I am looking for a crystal among 12 films with (11-20) faces whose electron affinity is 3.80 eV, give or take 0.05 eV. Each candidate is calculated separately with LDA in SIESTA 5.4.2. All structures used here had already been relaxed with PBEsol. The table below lists the band gap of each candidate from earlier calculations.

| candidate | crystal structure | film | band gap (eV) |
|---|---|---|---|
| SiGe(11-20) | wurtzite | 3.9 Å, H-capped | 3.0 |
| GaInP2(11-20) | P3m1 | 6.0 Å | 1.0 |
| Si5Ge4C(11-20) | R3m | 3.8 Å | 0.6 |
| In3Sb2As(11-20) | P3m1 | 9.0 Å | 0.8 |
| GaAlP2(11-20) | P3m1 | 7.7 Å | 1.7 |
| Al2GaAs2P(11-20) | P3m1 | 4.0 Å | 1.9 |
| In3SbAs2(11-20) | P3m1 | 6.6 Å | 0.3 |
| ScGa2InN4(11-20) | P3m1 | 8.4 Å | 1.4 |
| TaNbAg2O6(11-20) | R-3 | 10.9 Å | 1.7 |
| AlBAsN(11-20) | R3m | 9.8 Å | 0.7 |
| InGaZnO4(11-20) | R3m | 6.6 Å | 1.7 |
| Zn3BeSeS3(11-20) | R3m | 7.5 Å | 2.9 |

Earlier results for films with (11-20) faces show that those with a larger band gap mostly have a smaller electron affinity. This relation guides the choice among the candidates. I began with Si5Ge4C(11-20). Its electron affinity comes out as 4.56 eV. Above the target, so next comes GaAlP2(11-20), whose band gap is larger at 1.7 eV. It gives 4.00 eV. The straight line through the last two results meets the target near a band gap of 2.1 eV, so I ran Al2GaAs2P(11-20), whose band gap of 1.9 eV is the closest left. It gives 3.82 eV. That is within tolerance of the target, so this is the crystal the search was for.